Searching crystals of three elements for a target formation energy

Below, 15 crystals of three elements are examined one at a time until one has a formation energy within 0.1000 eV/atom of -3.3946 eV/atom. Each formation energy is calculated with PBE in GPAW. The table below lists the mean nearest-neighbour distance of each candidate, taken from earlier calculations.

```
candidate  structure  mean nearest-neighbour distance (Å)
TaAl2Pt       I4/mmm                               2.8180
ZrHfO4         P-4m2                               2.0766
Al4As3F3          Cm                               2.0786
Cu2PdPt         C2/m                               2.6625
TaCo6W        P4/mmm                               2.5356
HfVP2           Imm2                               2.4789
Zr3TiO8         Amm2                               2.0041
CuAuGe2        P-3m1                               2.5813
ZrTaGe2         R-3m                               2.6609
NiPtRu2         Cmmm                               2.6485
Mg3ZnO4         C2/m                               2.1273
Ag2AuSn         P3m1                               2.9390
PbZrO3           R3m                               2.1155
Sn2PbS3        P-3m1                               2.9349
AlCoAg2      Heusler                               2.7032
```

Among crystals of three elements, a larger mean nearest-neighbour distance has mostly gone with a higher formation energy in earlier results. We use this to pick the next candidate.

1. We start with CuAuGe2. Its formation energy is 0.0301 eV/atom.
2. Since the result exceeds the target, the next choice is ZrHfO4, whose mean nearest-neighbour distance of 2.0766 Å is smaller. It yields -3.4161 eV/atom.

This crystal meets the target of -3.3946 eV/atom, and the search stops after two runs.